### A target band gap among crystals that contain scandium

The question: which of 15 crystals that contain scandium has a band gap of 1.4 eV, within 0.1 eV? The band gap is calculated with revPBE in SIESTA 5.4.2, for one candidate at a time. The calculations used structures already relaxed with a different method, r2SCAN. We start from the mean atomic mass, which is known for all candidates:

```
candidate           mean atomic mass (u)
Sc5AlInN7 (Cm)                        33
Lu3Sc5Se (P-62m)                      92
KScTi2O6 (Amm2)                       28
ScNbPb2O6 (P4/mmm)                    65
ScAuGe (P6_3mc)                      105
Lu3Sc5S (P-62m)                       87
KScHf2O6 (Amm2)                       54
ScAlAu (P6_3mc)                       90
ScGaAu (P6_3mc)                      104
KScZr2O6 (Amm2)                       36
KScSn2O6 (Amm2)                       42
Sc2TaNbO8 (Immm)                      41
ScAuC (P6_3mc)                        85
ScInO3 (R32)                          42
Lu3Sc5Te (P-62m)                      97
```

We use a rule from earlier results for crystals that contain scandium. A higher mean atomic mass usually comes with a smaller band gap. This guides the choice.

ScAuC comes first. Its band gap is 0.4 eV. The result is below the target. We move to ScNbPb2O6, with a lower mean atomic mass of 65 u. Its result is 1.4 eV. That matches 1.4 eV. The search ends after two runs.